**Candidate search for a given bulk modulus among crystals of space group P4/mmm that contain oxygen**

Search among 10 crystals of space group P4/mmm that contain oxygen for a bulk modulus of 122 GPa, within 4 GPa. Method: PBEsol in VASP, one candidate per run.

Previously calculated formation energies of the candidates are as follows.

```json
[
  {"candidate": "SrCaTi2O6", "formation energy (eV/atom)": -3.2501},
  {"candidate": "BaNaZr2O6", "formation energy (eV/atom)": -2.9267},
  {"candidate": "Sr2TaAlO6", "formation energy (eV/atom)": -3.1464},
  {"candidate": "Lu2ScAlO6", "formation energy (eV/atom)": -3.1189},
  {"candidate": "Rb2NaAuO", "formation energy (eV/atom)": -0.6791},
  {"candidate": "Sr2ScTaO6", "formation energy (eV/atom)": -3.2444},
  {"candidate": "Sr2HfSnO6", "formation energy (eV/atom)": -2.8997},
  {"candidate": "SrCuO2", "formation energy (eV/atom)": -1.8123},
  {"candidate": "LaScAl2O6", "formation energy (eV/atom)": -3.2101},
  {"candidate": "BaZrSeO2", "formation energy (eV/atom)": -2.5610}
]
```

For crystals of space group P4/mmm that contain oxygen, earlier results indicate that bulk moduli mostly fall as formation energies rise. Candidates are chosen accordingly.

First candidate: LaScAl2O6. Its bulk modulus is 212 GPa. A candidate with a higher formation energy should bring the value down. The next one is SrCuO2, whose formation energy is −1.8123 eV/atom, and it gives 123 GPa. This crystal is the one sought. Search complete.